Selecting a crystal from crystals with the zinc-blende structure by its formation energy

Which of 10 crystals with the zinc-blende structure has a formation energy of −2.923 eV/atom, within 0.030 eV/atom? The formation energy is calculated for one candidate at a time with RPA@r2SCAN in VASP. The calculations start from structures that were relaxed earlier with r2SCAN. The mean atomic mass of each candidate is already known and is listed below.

```json
[
  {"candidate": "MgO", "mean atomic mass (u)": 20.15},
  {"candidate": "InAs", "mean atomic mass (u)": 94.87},
  {"candidate": "InN", "mean atomic mass (u)": 64.41},
  {"candidate": "GaN", "mean atomic mass (u)": 41.87},
  {"candidate": "GaP", "mean atomic mass (u)": 50.35},
  {"candidate": "BP", "mean atomic mass (u)": 20.89},
  {"candidate": "InP", "mean atomic mass (u)": 72.90},
  {"candidate": "NiN", "mean atomic mass (u)": 36.35},
  {"candidate": "BAs", "mean atomic mass (u)": 42.87},
  {"candidate": "AlP", "mean atomic mass (u)": 28.98}
]
```

For crystals with the zinc-blende structure, earlier results indicate that the formation energy is mostly higher where the mean atomic mass is higher. The search uses this to decide which candidate to try.

1. The first candidate is NiN, with a calculated formation energy of 0.604 eV/atom.
2. Because the value is too high, the search turns to MgO, which has a lower mean atomic mass (20.15 u). The calculation gives −2.916 eV/atom.

With this result inside the tolerance, the crystal is identified, and the workflow stops after two runs.